For GaP (zinc blende), we look for the thickness of a film with (110) faces that brings the ionisation energy to 5.268 eV, within 0.001 eV. The runs are done with PBE in GPAW 26.7.0. All calculations start from structures that had been relaxed with PBEsol. Runs can only be done at 5.8, 9.6, 13.5 and 17.3 Å. Nothing in between is available.

The search begins at 17.3 Å, with a result of 5.265 eV. Run 1 was at an end of the available range. The value was too low. The search continues on the one remaining side. Setting 9.6 Å gives 5.287 eV. With the target bracketed by 9.6 Å and 17.3 Å, the next setting is 13.5 Å. The result is 5.268 eV. This meets the tolerance, which ends the search after three runs.